Calculations with PET-OMat-S+D3(BJ) in UPET are used to find a suitable strain along [001] under uniaxial stress for BaF2 (fluorite). The target is a transverse strain of 0.695 %. The tolerance is 0.070 %. Only the settings -2.4, -1.2, +1.2 and +2.4 % are available for runs.

The first run is at +1.2 %. It gives -0.366 %. The value so far is too low. Since a crystal that is stretched in one direction usually shrinks across it, the next setting is taken from the side this points to. That setting is -2.4 %. It gives 0.741 %.

The target of 0.695 % is met at -2.4 %, with 0.741 %. Interpolation gives about -2.25 % as the setting for exactly 0.695 %.